A band gap to order: picking from crystals that contain aluminium

The goal is a crystal with a band gap of 1.09 eV, within 0.20 eV, from a pool of 10 crystals that contain aluminium. Calculations with HSE06, run in VASP 6.6.1, check the candidates one by one. Before these calculations, the crystal structures were relaxed with r2SCAN.

We already have the mean atomic mass of each crystal, as listed here.

| candidate | structure | mean atomic mass (u) |
|---|---|---|
| Al3Pt5 | Cmmm | 132.04 |
| Al3GaO6 | R3 | 24.67 |
| Al3AsP2 | P-4m2 | 36.30 |
| Al3GaIn2Sb6 | P3m1 | 92.57 |
| ScAlSnPbO6 | R3 | 49.38 |
| AlInCu2O4 | P-3m1 | 41.61 |
| Al2In3As5 | R3m | 77.30 |
| AlInAsP | R3m | 61.92 |
| Sc2AlN3 | Immm | 26.49 |
| AlB2N3 | Cc | 15.10 |

Among crystals that contain aluminium, a higher mean atomic mass has mostly gone with a smaller band gap in earlier results, and the search uses this to pick candidates. The first candidate is Al3Pt5, with a band gap of 0.00 eV. Since the result is too low, the search turns to Al3GaIn2Sb6, whose mean atomic mass is lower at 92.57 u. Its result is 0.60 eV. A linear estimate from the last two results points to a mean atomic mass near 60.34 u. The closest remaining candidate is AlInAsP, with 61.92 u, and its result is 2.05 eV. The last two results, taken along a straight line, suggest a mean atomic mass of about 82.21 u. Among the remaining candidates, Al2In3As5 with 77.30 u lies closest. Its result is 1.02 eV. That is close enough to the target to end the search, after four runs, with this crystal.